To find which of 13 crystals of the Cu3Au type reaches a Young's modulus of 166 GPa to within 5 GPa, candidates were calculated in turn using SevenNet-0 as implemented in SevenNet 0.13.0. Earlier calculations give the mean nearest-neighbour distance for each candidate, as shown below.

| candidate | mean nearest-neighbour distance (Å) |
|---|---|
| Li3In | 2.97 |
| TiZn3 | 2.78 |
| PdPt3 | 2.81 |
| NiRh3 | 2.68 |
| ZrZn3 | 2.88 |
| InAg3 | 3.00 |
| Pd3Pt | 2.80 |
| VAg3 | 2.90 |
| MnAl3 | 2.71 |
| Zn3W | 2.74 |
| MnPd3 | 2.78 |
| Co3Au | 2.62 |
| ThPb3 | 3.48 |

Earlier results for crystals of the Cu3Au type show that those with a larger mean nearest-neighbour distance mostly have a lower Young's modulus, and this trend guided the choice. The search begins with MnAl3, which gives 49 GPa. This is too low, so a crystal with a smaller mean nearest-neighbour distance is taken next: Co3Au, with a mean nearest-neighbour distance of 2.62 Å. It gives 166 GPa. After two runs, Co3Au gives 166 GPa, which satisfies the target.